Question: which of 13 crystals that contain tantalum reaches a formation energy of -2.889 eV/atom, to within 0.100 eV/atom? Candidates are run one after another with PW91 in SIESTA. The candidates and their known values of mean atomic mass are listed below.

```
candidate,structure,mean atomic mass (u)
TaNbAg2O6,R3,58.6
TaRu,R-3m,141.0
TaInO4,P2/c,60.0
Li2TaNbO6,R3,38.4
TaNbC2,P4/mmm,74.5
TaW2O8,Cmmm,61.5
HfTa2Nb2C5,Imm2,78.6
Ta3Nb3AlPt,R3,130.5
TaNb5,P2/m,107.6
LiTaO3,R3c,47.2
ZrTaC2,Imma,74.0
Y2TaSbO8,P2,50.7
TaNbP2O10,P4mm,35.4
```

Earlier results for crystals that contain tantalum show that those with a higher mean atomic mass mostly have a higher formation energy. This helps decide which candidate to try next.

1. The first candidate is TaInO4, with a formation energy of -2.388 eV/atom.
2. That is too high, so next comes a crystal with a lower mean atomic mass: Y2TaSbO8, at 50.7 u. It gives -2.950 eV/atom.

This is the crystal the search was after, found after two runs.